PET-OMat-S calculations in UPET locate the shear strain between [0001] and [11-20] that gives NaLiNb2O6 (R3) a mean nearest-neighbour distance of 1.9859 Å, within 0.0004 Å. We can run calculations only at 0, +1.5, +3 and +4.5 %.

We start at +4.5 % and obtain 1.9801 Å. Because the first run sits at an end of the range and falls short, the search continues on the one remaining side. Setting +3 % follows and yields 1.9830 Å. The straight line through the two latest runs hits the target at about +1.5 %. We take +1.5 %, the nearest setting, and obtain 1.9859 Å. That result meets the tolerance, and the search ends after three runs.